This search uses PBEsol in GPAW to calculate the effective hole mass of 8 crystals of space group Pna2_1, one at a time, until one comes to 0.165 mₑ within 0.040 mₑ.

From previous calculations, the minimum direct gap of every candidate is known. The table lists them.

| candidate | minimum direct gap (eV) |
|---|---|
| MgSiSb2 | 0.973 |
| MgSiP2 | 1.800 |
| ZnSiN2 | 3.629 |
| ZnP2 | 1.744 |
| MgSiAs2 | 1.529 |
| MgGeAs2 | 0.791 |
| MgSiN2 | 4.502 |
| CdP2 | 1.673 |

Previous results for crystals of space group Pna2_1 point to a simple pattern. Where the minimum direct gap is larger, the effective hole mass is mostly larger as well, and the search follows that.

For the first candidate, CdP2, the calculated effective hole mass is 0.537 mₑ. That is too high, so a crystal with a smaller minimum direct gap is next: MgSiSb2, whose minimum direct gap is 0.973 eV. It gives 0.205 mₑ. This crystal meets the target, so the search is done.